The target is an in-plane stress of -4.03 GPa for ZrPtSi2 (Pmn2_1), within 0.80 GPa, and the variable to adjust is the biaxial strain in the (001) plane. Each run was a calculation with PBEsol in VASP 6.6.1. In practice, runs were possible at the following settings and no others: -3, -1.5, +1.5 and +3 %.

The first run, at +3 %, gives 7.97 GPa. It is known that more stretching needs more tensile stress. As the result up to this point was too high, this pointed towards -1.5 %, which gave -4.48 GPa. This lies close enough to the target of -4.03 GPa, and the search was therefore stopped after two runs.